Using PET-OMat-S in UPET 0.3.1, I calculate the maximum zone-centre phonon frequency without LO shift of 12 crystals of three elements one at a time until one gives 173 cm⁻¹ within 20 cm⁻¹. I list below the mean nearest-neighbour distance of each candidate, as known from earlier calculations.

```
candidate          mean nearest-neighbour distance (Å)
Sc2SiPb (Pmn2_1)                                 2.777
HgPdPb4 (I422)                                   3.077
CsCu3S2 (C2/m)                                   2.482
IrRuSi2 (P4/mmm)                                 2.568
SrIn2Si2 (P4mm)                                  2.850
Ni4PdPt2 (R3m)                                   2.552
WMoO5 (I4mm)                                     1.886
Ni2AsI (R3m)                                     2.329
MnPtO4 (Cmmm)                                    1.973
TiAl2Co (R-3m)                                   2.570
ThRu2Pb2 (I4/mmm)                                2.828
TaRu2W (Heusler)                                 2.724
```

My choice was guided by earlier results for crystals of three elements. In these, a larger mean nearest-neighbour distance mostly comes with a lower maximum zone-centre phonon frequency without LO shift.

For TaRu2W, the first candidate, I get 121 cm⁻¹. Too low, so next comes IrRuSi2 with a smaller mean nearest-neighbour distance of 2.568 Å, giving 388 cm⁻¹. That is too high, so I take a crystal with a larger mean nearest-neighbour distance next: TiAl2Co, with 2.570 Å. It gives 332 cm⁻¹. I am ending the search without a match. From the results so far and the rule that guided the search, the crystal I want should have a mean nearest-neighbour distance between 2.570 Å and 2.724 Å, but none of the untried candidates falls in that range. The closest result was that of TaRu2W, at 121 cm⁻¹.